The question is which of 10 films with (010) faces has a net spin moment per atom of 1.96 μB, within 0.09 μB. I calculate the net spin moment per atom for one candidate at a time with PBEsol in VASP. The table below lists the density of states near the Fermi level of each candidate, taken from earlier calculations.

| candidate | crystal structure | film | DOS within 0.2 eV of the Fermi level (states/eV per atom) |
|---|---|---|---|
| Fe3Te4S2(010) | – | 9 Å, S at the surface | 0.684 |
| InCoAuBi(010) | Pmn2_1 | 21.3 Å | 0.695 |
| Mn2CrMoAs4(010) | – | 12 Å, Mo at the surface | 0.781 |
| Fe4Ni(010) | Fmmm | 5.9 Å | 0.971 |
| Fe5Ni(010) | Cmmm | 7.8 Å | 1.070 |
| Fe5CoNi2(010) | Cmm2 | 7.7 Å | 1.044 |
| Ni2Pd(010) | Immm | 5.3 Å | 1.612 |
| Fe3Co(010) | Immm | 4.0 Å | 1.050 |
| HfTaCrN3(010) | Imm2 | 6.5 Å | 0.400 |
| FeCo2NiB4(010) | – | 8 Å, Ni at the surface | 0.662 |

Earlier results for films with (010) faces show that those with a higher density of states near the Fermi level mostly have a larger net spin moment per atom. I use this to guide the choice of the next candidate. The first candidate is InCoAuBi(010), which gives 0.03 μB. The value is below the target. I move to Fe5Ni(010), whose density of states near the Fermi level is higher (1.070 states/eV per atom), and obtain 2.18 μB. The linear estimate points to a density of states near the Fermi level of about 1.032 states/eV per atom. I take Fe5CoNi2(010), whose density of states near the Fermi level of 1.044 states/eV per atom is nearest among the remaining ones, and get 2.00 μB. Fe5CoNi2(010) meets the target of 1.96 μB with 2.00 μB. The search took three runs.